Searching over biaxial strain in the (001) plane for a target density in Ba2SrTi3O9 (Cmmm)

For Ba2SrTi3O9 (Cmmm) I wanted the biaxial strain in the (001) plane at which the density reaches 5.588 g/cm³, within 0.020 g/cm³. I searched for it with rigid-ion Morse calculations in LAMMPS 22 Jul 2025. The available settings are -3, -1.5, 0, +1.5 and +3 %. No runs are possible between or beyond these values.

The search began at 0 %, with a result of 5.721 g/cm³. The current value is too high. Stretching a crystal usually lowers its density, so I chose +1.5 % as the next setting. It gave 5.642 g/cm³. A linear estimate from the last two runs points to about +2.5 %. I used +3 %, the closest available setting, and it gave 5.558 g/cm³. This search ended without a match. +1.5 % and +3 % are next to each other among the available settings, and their results enclose 5.588 g/cm³, yet both fall outside the tolerance. I record +3 % as the closest, with 5.558 g/cm³. Interpolating linearly between them puts the target at about +2.5 %.